Which of 12 crystals of space group Pmm2 that contain bromine reaches a formation energy of -0.29 eV/atom, within 0.04 eV/atom? We answer by computing candidates in turn with PBEsol in VASP.

Previous calculations provide the volume per atom for all candidates. The table below collects them.

```
candidate	volume per atom (Å³)
MgNbPBr	24.1
Cs2Pb2H3Br3	33.8
CsSnIBrCl	40.1
MgCrPBr	24.4
CaMgAsBr	31.7
Ca2Mg2As2IBr	33.9
MgVPBr	24.3
BaPbPBr	42.6
Cs2Pb2I3Br3	44.8
CsGeI2Br	38.5
SrHgAsBr	29.3
Ca6As2IBr3Cl2	28.8
```

Among crystals of space group Pmm2 that contain bromine, those with a larger volume per atom mostly have a lower formation energy, according to earlier results. The search uses this trend.

We start with CsSnIBrCl, which gives -1.29 eV/atom.

The value lies below the target, so we move to a smaller volume per atom. MgCrPBr has 24.4 Å³ and gives -0.28 eV/atom.

This crystal is therefore the one sought, and the search ends.